Task: among 13 films that contain magnesium, find one with a work function of 4.732 eV, within 0.070 eV. Method: PBEsol. Program: Quantum ESPRESSO. One candidate per run.

Earlier calculations give the mean nearest-neighbour distance of each candidate. The table lists them.

| candidate | crystal structure | film | mean nearest-neighbour distance (Å) |
|---|---|---|---|
| MgMnGe(100) | P4/nmm | 9.6 Å | 2.532 |
| Mg2CdAu(110) | Heusler | 9.4 Å | 2.822 |
| MgReN2(11-20) | P6_3/mmc | 5.8 Å | 2.010 |
| La2MgCd(110) | – | 11 Å, Mg at the surface | 3.284 |
| Li2MgTl(110) | Heusler | 7.1 Å | 2.825 |
| YMgTl(10-10) | P-62m | 12.9 Å | 2.979 |
| Mg2ZnCdO4(11-20) | R-3m | 4.6 Å | 2.067 |
| MgFe2O3(001) | I4/mmm | 12.9 Å | 2.082 |
| MgNi2O3(10-10) | P-3m1 | 10.3 Å | 1.960 |
| MgAl2(0001) | CdI2 type | 21.5 Å | 2.901 |
| YMgAu2(110) | – | 9 Å, Y at the surface | 2.840 |
| MgHgS2(110) | P4/mmm | 10.7 Å | 2.612 |
| MgMnS2(001) | – | 10 Å, Mn at the surface | 2.500 |

The choice uses a trend seen before in films that contain magnesium. Crystals of this kind with a larger mean nearest-neighbour distance mostly have a smaller work function.

The first candidate, YMgAu2(110), gives 3.065 eV.

Too low. So the next candidate has a smaller mean nearest-neighbour distance. This is MgReN2(11-20), at 2.010 Å. Result: 4.335 eV.

The last result is too low, so the search moves to a smaller mean nearest-neighbour distance. MgNi2O3(10-10) (1.960 Å) gives 4.867 eV.

Status after three runs: no crystal found. The wanted mean nearest-neighbour distance lies between 1.960 Å and 2.010 Å, according to the data and the search rule. No candidate left to try has a mean nearest-neighbour distance in this window. The closest result came from MgNi2O3(10-10) (4.867 eV).